Which of 15 crystals of space group P-62m has a maximum zone-centre phonon frequency without LO shift of 254.4 cm⁻¹, within 7.0 cm⁻¹? We calculate the maximum zone-centre phonon frequency without LO shift candidate by candidate with MACE-MPA-0 in MACE.

Earlier calculations give the volume per atom for every candidate, as the following table shows.

| candidate | volume per atom (Å³) |
|---|---|
| TiNiSi | 13.2 |
| Fe6Ge2C | 11.0 |
| Pd6Si2Ge | 14.8 |
| TiNbGe | 16.3 |
| Ge5Sn | 25.3 |
| Ni6Pb2B | 13.6 |
| Al2Ir | 14.6 |
| Ti3V3Si2Ge | 14.6 |
| Ti3Ir3Si2Ge | 14.9 |
| TaMo2N3 | 10.3 |
| Ni6Sn2P | 13.4 |
| Ta6As5P | 17.0 |
| TiGaP | 15.2 |
| HfFeB | 11.8 |
| Ni6BC2 | 8.6 |

Among crystals of space group P-62m, a larger volume per atom has mostly gone together with a lower maximum zone-centre phonon frequency without LO shift in earlier results, and the search makes use of this.

1. The first candidate is HfFeB, and its maximum zone-centre phonon frequency without LO shift comes out as 463.9 cm⁻¹.
2. The result lies above the target. We move to a larger volume per atom and choose Ge5Sn (25.3 Å³), which yields 256.4 cm⁻¹.

The value meets the target of 254.4 cm⁻¹ within the tolerance, so this crystal is the one we want.